# Change in volume per atom among point defects in crystals that contain arsenic

Out of 13 point defects in crystals that contain arsenic, we want the one with a change in volume per atom of 1.03 %, within 0.20 %. Calculations use r2SCAN in VASP and treat one candidate at a time.

Previous calculations have already given the distance to the site's neighbours of all candidates, summarised below.

| candidate | crystal structure | defect | mean distance to neighbours (Å) |
|---|---|---|---|
| GaAlAs2 | P3m1 | C-doped, cell of 36 atoms | 2.01 |
| AlGa4As4P | R3m | Sb-doped, cell of 30 atoms | 2.58 |
| Ga3AgAs2Se2 | P-4m2 | Ca-doped, cell of 32 atoms | 2.81 |
| Ga3InAs4 | P3m1 | P-doped, cell of 48 atoms | 2.41 |
| KHgAs | P6_3/mmc | In-doped, cell of 24 atoms | 2.64 |
| In5Sb3As2 | R3m | 20% Mg | 2.70 |
| Al2AsP | P3m1 | C-doped, cell of 48 atoms | 2.03 |
| AlIn3As2P2 | Pmm2 | N-doped, cell of 32 atoms | 2.23 |
| AlGaAsN | P3m1 | 25% C | 1.92 |
| In4Sb3As | Amm2 | 25% Cd | 2.76 |
| Al2In3Sb3As2 | R3m | Hg-doped, cell of 30 atoms | 2.77 |
| Ga3In2As4P | R3m | Fe-doped, cell of 30 atoms | 2.44 |
| InBBiAs | R3m | 14.3% Se | 2.39 |

In earlier work on point defects in crystals that contain arsenic, crystals with a larger distance to the site's neighbours mostly had a larger change in volume per atom. We rely on this trend, within point defects in crystals that contain arsenic, to pick the next candidate. Starting with N-doped AlIn3As2P2, we find a change in volume per atom of −2.93 %. The result is below target, so Ca-doped Ga3AgAs2Se2, with a larger distance to the site's neighbours of 2.81 Å, is next. It gives 2.80 %. Drawing a straight line through the last two results, we expect the target at a distance to the site's neighbours of roughly 2.63 Å. We take In-doped KHgAs (2.64 Å) and obtain 1.08 %. This crystal matches the target of 1.03 %, and the search ends after three runs.